The question is which pressure brings the maximum zone-centre phonon frequency without LO shift of MgO (rock salt) to 386 cm⁻¹, within 1 cm⁻¹. Calculations with PBEsol in Quantum ESPRESSO 7.5 answer it. The set of possible settings is limited to 0, 1.5, 3 and 4.5 GPa.

Starting at 4.5 GPa yields 411 cm⁻¹. The first setting lay at the edge of the range. The resulting value was too high. The search could only continue in one direction. It continued with 3 GPa. The value there is 403 cm⁻¹. A straight line through the last two runs reaches the target near −0.2 GPa. The nearest available setting is 0 GPa. It gives 386 cm⁻¹. This is within the tolerance. The search ends.